Here 10 crystals that contain indium are screened for a mean nearest-neighbour distance of 2.130 Å, within 0.020 Å. The mean nearest-neighbour distance of each candidate is computed separately with PBEsol in Quantum ESPRESSO 7.5.

The mean atomic mass of each candidate is already known and listed below.

\begin{tabular}{lr}
\hline
candidate & mean atomic mass (u) \\
\hline
In2O3 (Ia-3) & 55.53 \\
InAlN2 (C2/m) & 42.45 \\
InAg5SnSb (Pmm2) & 111.83 \\
GaIn4As4P (I-4m2) & 85.97 \\
InBP2 (P-4m2) & 46.89 \\
Al2InSb3 (I-4m2) & 89.01 \\
In4Sb3N (P3m1) & 104.82 \\
Al4GaInN6 (P3m1) & 31.38 \\
Sc2GaInSe6 (R3) & 74.83 \\
InPt4Sb (C2/m) & 169.48 \\
\hline
\end{tabular}

For crystals that contain indium, earlier results link mean atomic mass and mean nearest-neighbour distance. Those with a higher mean atomic mass mostly have a larger mean nearest-neighbour distance. This relation guides the choice. InPt4Sb is calculated first. The result is 2.670 Å. Since the result lies above the target, a crystal with a lower mean atomic mass is taken next: In4Sb3N, at 104.82 u, which gives 2.570 Å. Since the result is too high, InAlN2 is chosen next for its lower mean atomic mass of 42.45 u. It yields 2.128 Å. With this result, the target of 2.130 Å is met within the tolerance. The crystal sought has thus been found.